The task was to determine at which share of Sn replaced by In GeSn (zinc blende) has a lattice parameter a of 6.0492 Å to within 0.0004 Å. I answered it with LDA runs in the unnamed code. The available settings are limited to 0, 6.25, 12.5 and 25 %, and I have no runs at any other value.

I began with a run at 0 %, which gave 6.0575 Å. I started at the end of the available range and got a value that was too high. That leaves only the settings on one side, and I continued with 6.25 %, which gave 6.0540 Å. The linear estimate from the two latest runs is 14.8 %. Taking the nearest setting, 12.5 %, I obtained 6.0517 Å. From a straight line through the last two runs I expected the target near 19.3 %. The run at 25 %, the nearest setting, gave 6.0494 Å. The result lies within the tolerance of the target, so no further runs are needed.

The following table gives each run I performed, in the order in which it was done.

```
share replaced (%)   a (Å)
0                   6.0575
6.25                6.0540
12.5                6.0517
25                  6.0494
```